### The biaxial strain in the (0001) plane required for a given effective hole mass of W2Mo2Se5S3 (P3m1)

The effective hole mass of W2Mo2Se5S3 (P3m1) depends on the biaxial strain in the (0001) plane. The setting at which it reaches 1.46 mₑ, within 0.02 mₑ, is located here by calculations with GLLB-SC in GPAW. Before these calculations, the structures were relaxed with a different method, PBE+D3(BJ). The available settings are restricted to -3, -2, -1 and 0 %, and no intermediate values can be computed.

The first run, at 0 %, gives 0.99 mₑ. The next run uses -1 % and gives 1.07 mₑ. It was chosen because the first run, at a setting at one end of the range, had given a value that was too low, which left only settings on one side. The previous step was in the correct direction but insufficient. Continuing to -2 % gives 1.25 mₑ. Drawing a straight line through the two most recent results, one expects the target at roughly -3.2 %. At -3 %, the nearest setting to this, the value is 1.47 mₑ. This result agrees with the target of 1.46 mₑ within the tolerance, and the search ends after four runs.